### Finding the biaxial strain in the (001) plane that gives CdGe2SnO7 (C2) a target minimum direct gap

At which biaxial strain in the (001) plane does the minimum direct gap of CdGe2SnO7 (C2) reach 2.892 eV, within 0.006 eV? Calculations with r2SCAN+rVV10 in VASP 6.6.1 answer this. Calculations are available only at the following settings: -2.4, -1.6, -0.8 and 0 %.

The first run, at 0 %, gives 2.764 eV. Starting at an extreme setting gave a value below the target. The remaining candidates therefore all lie on one side, and -0.8 % is tried next. The result is 2.813 eV.

From the last two runs, a linear estimate gives about -2.09 %. The closest available setting, -2.4 %, yields 2.888 eV. With this value inside the tolerance, no further runs are needed.